**The density of states near the Fermi level of LaNbAlPbO6 (F-43m) and the biaxial strain in the (001) plane needed to hit the target**

To see where the density of states near the Fermi level of LaNbAlPbO6 (F-43m) comes to 0.431 states/eV per atom within 0.005 states/eV per atom, I varied the biaxial strain in the (001) plane and calculated each case with r2SCAN in the unnamed plane-wave code. Of all the settings, only -4.5, -3, -1.5 and 0 % are open to me for runs.

I started at 0 % and got 0.535 states/eV per atom. The value from my first run was too high, and that run had used the last setting available in that direction. That left one side only, so I tried -3 % and got 0.469 states/eV per atom. A linear estimate from the two latest runs gives about -4.7 %. The nearest available setting is -4.5 %, and there the result was 0.434 states/eV per atom. This meets the target of 0.431 states/eV per atom within the tolerance, and I ended the search after three runs.